Choice of a crystal among crystals that contain magnesium by Young's modulus

Of 13 crystals that contain magnesium, one is sought whose Young's modulus comes to 167.39 GPa, within 5.00 GPa. Each candidate is calculated in turn with PBE in VASP. Earlier calculations give the formation energy of each candidate:

| candidate | formation energy (eV/atom) |
|---|---|
| MgZn2Se2S (P-3m1) | -0.68 |
| BaMgSe2 (R-3m) | -1.54 |
| Mg3CdTe2Se2 (Cmm2) | -0.92 |
| Mg2PCl (P3m1) | -1.08 |
| MgZn2HgO4 (P3m1) | -1.39 |
| MgGa4CdO8 (F-43m) | -1.87 |
| MgCo2O3 (P3m1) | -1.32 |
| MgHgTe2 (P6_3mc) | -0.51 |
| Mg2SnO4 (Imma) | -2.29 |
| CaMgRh4O8 (F-43m) | -1.34 |
| MgSc3Ag4 (Im-3m) | -0.25 |
| MgCdSeS (P3m1) | -0.98 |
| MgCo2O4 (spinel) | -1.57 |

Among crystals that contain magnesium, a higher formation energy has mostly gone with a lower Young's modulus in earlier results, and the search uses this as a guide.

The first candidate is MgZn2HgO4, with a Young's modulus of 80.23 GPa.

The value is too low. With a lower formation energy of -2.29 eV/atom, Mg2SnO4 is next and gives 173.73 GPa.

Since the value lies above the target, MgGa4CdO8 is chosen next for its higher formation energy of -1.87 eV/atom. It yields 164.53 GPa.

This is the crystal that was looked for, and the search stops here.